Aim: a crystal among 9 crystals that contain oxygen with a band gap of 3.84 eV, within 0.06 eV. Method: LAK in VASP, one candidate at a time. All structures used here had first been relaxed with HSE06. The candidates and their known mean atomic masses:

```
candidate   structure  mean atomic mass (u)
Ba2ZrTiO6      P4/mmm                  51.0
Ba3Zr2PbO9      P-3m1                  63.0
Sc3In3WO12         R3                  45.0
ZnAlNO         Pmc2_1                  30.6
ZrSnO4           Pmm2                  45.7
SrSnO3         I4/mcm                  50.9
TiSi3O8          P3m1                  21.7
MgAlNO         Pmc2_1                  20.3
ZrO2           P2_1/c                  41.1
```

Earlier results for crystals that contain oxygen show that those with a higher mean atomic mass mostly have a smaller band gap. I use this to guide the choice of the next candidate. Run 1: ZnAlNO, with a band gap of 2.80 eV. Since the result falls short of the target, I choose MgAlNO, with a lower mean atomic mass of 20.3 u. It yields 3.83 eV. This is the crystal sought. The search is complete.